### Finding a target maximum zone-centre phonon frequency without LO shift among crystals of two elements

We look among 13 crystals of two elements for one with a maximum zone-centre phonon frequency without LO shift of 137.41 cm⁻¹, within 6.00 cm⁻¹. The maximum zone-centre phonon frequency without LO shift is calculated with PBE+D3(BJ) in CP2K, one candidate after another. As a starting point, earlier calculations supply the mean nearest-neighbour distance of each candidate, summarised below.

| candidate | structure | mean nearest-neighbour distance (Å) |
|---|---|---|
| CaTl | CsCl type | 3.320 |
| Ca2Si | Pnma | 3.004 |
| InSe | P6_3/mmc | 2.670 |
| SrS | rock salt | 3.009 |
| Ge3Pb | P3m1 | 2.556 |
| Bi2Se3 | R-3m | 2.909 |
| ZnO | wurtzite | 1.991 |
| InAs | zinc blende | 2.655 |
| AuBr | I4_1/amd | 2.449 |
| Ba3Ge2 | P4_32_12 | 3.116 |
| AgSe | zinc blende | 2.553 |
| AlSb | zinc blende | 2.667 |
| LuSe | rock salt | 2.786 |

The search is guided by a trend seen in earlier results for crystals of two elements, namely that those with a larger mean nearest-neighbour distance mostly have a lower maximum zone-centre phonon frequency without LO shift.

1. Our first calculation is for LuSe, and the result is 199.16 cm⁻¹.
2. Too high. Following the rule of thumb, we move to a larger mean nearest-neighbour distance and calculate Ca2Si (3.004 Å), which gives 269.11 cm⁻¹.
3. Contrary to the rule of thumb, Ca2Si takes us further from the target. The mean nearest-neighbour distance evidently does not decide the matter alone, and we continue. We are above the target, so a crystal with a larger mean nearest-neighbour distance comes next. For CaTl, with 3.320 Å, the value is 138.00 cm⁻¹.

This crystal therefore meets the target of 137.41 cm⁻¹ within the tolerance, and the search ends after three runs.